### A target minimum direct gap for HfGeO4 (I4_1/a): search over the strain along [110] under uniaxial stress

The minimum direct gap of HfGeO4 (I4_1/a) is to be brought to 3.84 eV, within 0.01 eV. The required strain along [110] under uniaxial stress is found by runs with PBEsol, done in VASP 6.6.1. Relaxation of the structures was done beforehand, with PBE. Runs are possible only at 0, +0.75, +1.5 and +2.25 %.

The search is started at 0 %. The result is 3.99 eV. Too high a value was returned by the first run. That run had been made at an extreme setting. For this reason the remaining candidates all lie on one side, and +1.5 % is taken next. The result is 3.90 eV.

By a linear estimate, about +2.50 % is needed. This is rounded to +2.25 %. There, 3.84 eV is obtained. This lies within the tolerance of the target. The search is finished after three runs.